Using GPAW with GLLB-SC, the effective hole mass is calculated for one of 10 crystals of three elements after another, until one comes within 0.05 mₑ of 0.39 mₑ. All calculations start from structures that had already been relaxed with HSE06. The band gap of each candidate comes from earlier calculations and is collected in the following table.

| candidate | structure | band gap (eV) |
|---|---|---|
| ScCuS2 | R-3m | 2.9 |
| Ba3Se2S | Immm | 4.1 |
| CdSiAs2 | I-42d | 1.3 |
| CdSiSb2 | I-42d | 0.6 |
| CaSn2O5 | C2/c | 4.1 |
| TaNbO5 | Cm | 5.4 |
| ZnSiP2 | P-4m2 | 1.6 |
| ZnGeP2 | P-4m2 | 0.6 |
| AlCuTe2 | I-42d | 2.4 |
| CdSiP2 | I-42d | 2.4 |

Among crystals of three elements, a larger band gap has mostly gone with a larger effective hole mass in earlier results. That is a useful guide for picking the next candidate.

First up is TaNbO5, with a result of 1.35 mₑ.

That is above the target. Next comes ScCuS2, with a smaller band gap of 2.9 eV, and it gives 0.55 mₑ.

Since the result is above the target, a crystal with a smaller band gap comes next. AlCuTe2, at 2.4 eV, gives 0.36 mₑ.

That is close enough to 0.39 mₑ, which makes this the crystal the search was after.